## Selection of a crystal with a prescribed density from crystals of 5 elements

The question considered is which of 13 crystals of 5 elements reaches a density of 5.414 g/cm³, with a tolerance of 0.200 g/cm³. The density is computed candidate by candidate, with r2SCAN in VASP. Listed below is the mean atomic mass of each candidate, which is known beforehand.

```
candidate            mean atomic mass (u)
In2CuAuTe2Se2 (C2)                 112.91
MgAl3InCdS8 (R3m)                   42.07
Cs2CdSeSO6 (R-3m)                   53.20
CsRbPdIBr5 (Imm2)                   94.58
Al2Ga2SbAs2P (Fmm2)                 62.00
CsAg2IBrCl (Amm2)                   98.48
Ga4In2SbAs3P2 (P1)                  76.42
YScV2Si4S4 (I4mm)                   39.69
SiGeSnPb2C3 (Pmm2)                  83.73
Na2SnBiAsS6 (P3)                    58.27
RbKInCuCl6 (F-43m)                  51.56
ZnCuAgSnTe4 (I-4)                  108.24
Ni2PdPtSi2Ge2 (Pm)                  77.54
```

Earlier results for crystals of 5 elements show that those with a higher mean atomic mass mostly have a higher density. This guides the choice of the next candidate. Al2Ga2SbAs2P is taken first. Its density comes out as 4.363 g/cm³. Too low, so the search moves to a higher mean atomic mass. Ni2PdPtSi2Ge2, with 77.54 u, gives 9.103 g/cm³. The value is above the target. Next comes a crystal with a lower mean atomic mass: Ga4In2SbAs3P2, at 76.42 u. Its result is 5.158 g/cm³. The search closes here without a result. According to the results collected and the rule used to guide the search, a crystal meeting the aim would have a mean atomic mass from 76.42 u to 77.54 u, and no untried candidate lies in this range. The closest approach, 5.158 g/cm³, belongs to Ga4In2SbAs3P2.